At which pressure does the change in volume per atom of C (diamond) reach -3.365 %, within 0.100 %? Calculations with PBE in ABINIT answer this. The choice of setting is limited to 4, 8, 12 and 16 GPa.

The calculation at 12 GPa comes first. It gives -2.609 %.
Too high, and one run gives no direction. A second run follows at 4 GPa. It gives -0.905 %.
From the last two runs, a straight line puts the target at about 15.5 GPa. The nearest setting is 16 GPa. There we get -3.411 %.
This is within the tolerance. The search ends.